### Identification of a crystal with a given maximum zone-centre phonon frequency without LO shift among crystals of space group C2/m that contain germanium

This entry searches 10 crystals of space group C2/m that contain germanium for a maximum zone-centre phonon frequency without LO shift of 473.0 cm⁻¹, allowing a deviation of 30.0 cm⁻¹. Each candidate is calculated separately with PET-MAD-S 1.6 in UPET. Listed below is the mean nearest-neighbour distance of each candidate, as found in earlier calculations.

```
candidate   mean nearest-neighbour distance (Å)
GeSn5Se6                                  2.919
SiGe3                                     2.410
Ba2SiGeF12                                1.878
SiGeSn2O8                                 1.857
Ge6TeSe5                                  2.646
Ge3C                                      2.017
WGe2O5                                    1.864
VWGe4                                     2.657
Ge3Sn2Te5                                 2.986
WMoSi2Ge2                                 2.617
```

The choice follows a trend seen in earlier results for crystals of space group C2/m that contain germanium, in which a larger mean nearest-neighbour distance mostly goes with a lower maximum zone-centre phonon frequency without LO shift.

For WGe2O5, the first candidate, the calculation yields 957.0 cm⁻¹. Being too high, this result points to a crystal with a larger mean nearest-neighbour distance. The choice falls on SiGe3 (2.410 Å), which yields 462.3 cm⁻¹. This value agrees with the target of 473.0 cm⁻¹ within the tolerance, so this crystal is the one sought.